Below, 9 crystals of space group P3m1 are examined one at a time until one has an elastic constant C11 within 10 GPa of 109 GPa. Each elastic constant C11 is calculated with PET-OMat-S in UPET 0.3.1.

We already have the volume per atom of every candidate from earlier calculations. These values are:

| candidate | volume per atom (Å³) |
|---|---|
| Ni2CuPt | 12.6 |
| Mg3Cd3TeS5 | 26.1 |
| Si6Ge5Sn | 22.9 |
| TaNbCrN3 | 10.1 |
| Hg4TeSeS2 | 30.4 |
| Zn5CdSe2S4 | 22.3 |
| Ag2AuSn | 20.1 |
| GaIn2P3 | 24.6 |
| Co2Ni2PdPt | 12.7 |

Among crystals of space group P3m1, a larger volume per atom has mostly gone with a lower elastic constant C11 in earlier results. We use this to pick the next candidate.

First we calculate Si6Ge5Sn, which gives 133 GPa.

The result lies above the target, so the search moves to a larger volume per atom. GaIn2P3, at 24.6 Å³, gives 112 GPa.

This crystal is the one the search was for. It took two runs to find it.